InTe (rock salt): adjusting pressure to reach a given mean nearest-neighbour distance

Using VASP 6.6.1 at the r2SCAN level, we searched for the pressure giving InTe (rock salt) a mean nearest-neighbour distance of 3.1133 Å, within 0.0050 Å. Only 0, 1.5, 3 and 6 GPa can be used as settings for the runs.

A first calculation at 1.5 GPa yields 3.0843 Å.

Pressure usually brings the atoms closer together, as is well established. With the value too low, the search moves to 0 GPa and obtains 3.1154 Å.

That falls within the tolerance, which ends the search after two runs.